We determine the strain along [100] under uniaxial stress at which Ti3NbSi3Ge (Pm) attains a density of 5.526 g/cm³ to within 0.004 g/cm³, using PBEsol in the unnamed plane-wave code. Calculations are available only at -1, 0, +1 and +2 %.

At +1 %, the initial calculation yields 5.468 g/cm³. −1 % is chosen next because the value is too low and stretching a crystal usually lowers its density. This run gives 5.527 g/cm³. This value falls inside the tolerance, which concludes the search. Linear interpolation places exactly 5.526 g/cm³ at roughly −0.97 %.